This search concerns SiC (R3m) and its transverse strain. The target is -0.22 %, with a tolerance of 0.02 %. The setting to vary is the strain along [1-100] under uniaxial stress, and the runs use PET-OMAD-S in UPET. The available settings are limited to -1.5, -0.75, +0.75 and +1.5 %.

The first run is at +0.75 %. It gives -0.11 %. At this point the value is too high. The relevant fact is that a crystal that is stretched in one direction usually shrinks across it. This points to +1.5 % as the next setting. The run gives -0.22 %. The result lies within the tolerance. The search took two runs in total.